**Share of Ge replaced by Si as a control parameter for the mean nearest-neighbour distance of Ge3Sn (P3m1)**

The question addressed here is the share of Ge replaced by Si needed for the mean nearest-neighbour distance of Ge3Sn (P3m1) to reach 2.508 Å within 0.002 Å. It is answered by r2SCAN calculations run in GPAW 26.7.0. Calculations are available only at 0, 11.1, 55.6, 88.9 and 100 %.

At 100 %, the starting point, the value is 2.424 Å. A value that is too low at the extreme setting of the range leaves only one direction open. The search continued with 55.6 % and obtained 2.472 Å.

A straight line through the last two runs reaches the target at about 22 %. The nearest available setting is 11.1 %, which gives 2.509 Å. This meets the target 2.508 Å within the tolerance, and no further run is needed.